**Minimum direct gap of TaAsF8 (Cmmm) as a function of pressure**

We search for the pressure that brings the minimum direct gap of TaAsF8 (Cmmm) to 2.745 eV within 0.007 eV, using PBE+D3(BJ) in GPAW. The available runs cover 0, 0.5, 1, 1.5 and 2 GPa and no settings in between.

The search begins at 0.5 GPa, which gives 2.777 eV.

The value exceeds the target. A single run gives no direction, so we try 0 GPa next and get 2.809 eV.

From the last two runs, a linear estimate gives about 1.00 GPa. The closest setting is 1 GPa, and it gives 2.743 eV.

The result lies within the tolerance, which ends the search after three runs.